Runs with PBEsol in VASP 6.6.1 are used to locate the strain along [1-100] under uniaxial stress at which the uniaxial stress of LiAgCl2 (R-3m) equals -0.266 GPa, within 0.050 GPa. Runs can be set up at -1.6, -0.8, +0.8 and +1.6 %. Intermediate settings are not possible.

Initial setting +1.6 %. Result: 0.455 GPa. Current value: too high. Since more stretching needs more tensile stress, the next setting is +0.8 %. Result: 0.233 GPa.

Straight-line estimate: -1.00 %. Next run at the nearest available setting, -0.8 %. Result -0.242 GPa. That meets the target -0.266 GPa within tolerance. Search stopped after three runs.